The question addressed here is what pressure gives CuSbSe2 (R3m) a density of 5.380 g/cm³, allowing a deviation of 0.010 g/cm³. It is answered by calculations with PBE in GPAW. Results can be obtained at 0, 0.5, 1 and 2 GPa, but not at intermediate or further settings.

The search begins at 0 GPa, where the result is 5.294 g/cm³.

So far the value is too low. It is known that pressure raises the density. The search therefore continues with 0.5 GPa, and the result is 5.377 g/cm³.

The tolerance is satisfied with this run, which concludes the search after two runs.